The aim is the share of Ge replaced by Si that brings the static permittivity of Ge2SnN4 (Pm) to 11.16 within 0.06. The calculations use r2SCAN in the unnamed code. Calculations are available only at 0, 25, 50, 75 and 100 %.

A first run at 75 % returns 10.20. The result lies below the target. To establish the direction, a second run at 50 % is needed, and it gives 10.27. The last step moved in the right direction but not far enough, so the next run is at 25 %, further on. It gives 11.19. The result meets the target of 11.16 within the tolerance, ending the search after three runs. Interpolation between the runs places the exact value of 11.16 at about 25.8 %.

In order of execution, the runs are as follows.

| share replaced (%) | static relative permittivity |
|---|---|
| 75 | 10.20 |
| 50 | 10.27 |
| 25 | 11.19 |